At which pressure does the mean nearest-neighbour distance of ZnAu (CsCl type) reach 2.731 Å, within 0.004 Å? Calculations with PBE in CP2K 2026.2 answer this. Calculations can be done for 0, 4, 8 and 12 GPa and for no other setting.

The first run, at 0 GPa, gives 2.757 Å. So far the result is too high. Since pressure usually brings the atoms closer together, the next run uses 4 GPa. The result is 2.730 Å. This result meets the target. The search stops after two runs.